Target density for Ni3Si (Cu3Au type) through adjustment of the pressure

The target is a density of 8.15 g/cm³ for Ni3Si (Cu3Au type), with a tolerance of 0.02 g/cm³. We vary the pressure and calculate each setting with r2SCAN in VASP. The choice is limited to 0, 2.5, 5 and 10 GPa. Runs at other settings are not possible.

The search begins at 2.5 GPa, with a result of 8.23 g/cm³. The result so far is too high, and pressure raises the density. On that basis the search continues with 0 GPa, which returns 8.15 g/cm³. With this result inside the tolerance, the search is complete. It took two runs in total.